### Biaxial strain in the (0001) plane required for a target mean nearest-neighbour distance in AlInAsP (R3m)

For AlInAsP (R3m), runs with GFN1-xTB in tblite were used to locate the biaxial strain in the (0001) plane that gives a mean nearest-neighbour distance of 2.464 Å ± 0.001 Å. Results exist for the settings 0, +1, +2 and +3 % only. Intermediate settings were not computed.

A first calculation at 0 % gives 2.445 Å.
As stretching a crystal usually moves its atoms apart, and the value obtained so far was too low, the search continued with +2 %. The result was 2.464 Å.
The search is complete. The setting +2 % gives 2.464 Å, within the tolerance.